### Screening crystals of space group Cmc2_1 for a given transverse speed of sound

Using PBEsol in the unnamed code, we calculate the transverse speed of sound of 12 crystals of space group Cmc2_1 one by one until a value of 3.2 km/s, within 0.1 km/s, is found.

The following table lists the mean nearest-neighbour distance of the candidates, taken from earlier calculations.

<table>
<tr><th>candidate</th><th>mean nearest-neighbour distance (Å)</th></tr>
<tr><td>MnSe</td><td>2.46</td></tr>
<tr><td>MnTe</td><td>2.65</td></tr>
<tr><td>Mg2CdSeS2</td><td>2.48</td></tr>
<tr><td>MgZrTiO5</td><td>1.94</td></tr>
<tr><td>YTaO4</td><td>1.99</td></tr>
<tr><td>MnS</td><td>2.31</td></tr>
<tr><td>Ba2MgAs2</td><td>2.91</td></tr>
<tr><td>MoP2</td><td>2.26</td></tr>
<tr><td>Mg2AsN3</td><td>1.88</td></tr>
<tr><td>B3P2N</td><td>1.71</td></tr>
<tr><td>Al2InN3</td><td>1.92</td></tr>
<tr><td>Cu2GeSe2S</td><td>2.29</td></tr>
</table>

Earlier results for crystals of space group Cmc2_1 show that those with a larger mean nearest-neighbour distance mostly have a lower transverse speed of sound. This guides the choice of candidates. The first candidate is MnTe, with a calculated transverse speed of sound of 1.3 km/s. Being below the target, the result calls for a smaller mean nearest-neighbour distance. The next candidate, Cu2GeSe2S at 2.29 Å, gives 2.4 km/s. Linear estimation from the last two results points to a mean nearest-neighbour distance of about 2.03 Å. We take YTaO4, whose mean nearest-neighbour distance of 1.99 Å is the closest available, and obtain 3.2 km/s. The search is thus complete after three runs, with this crystal as the result.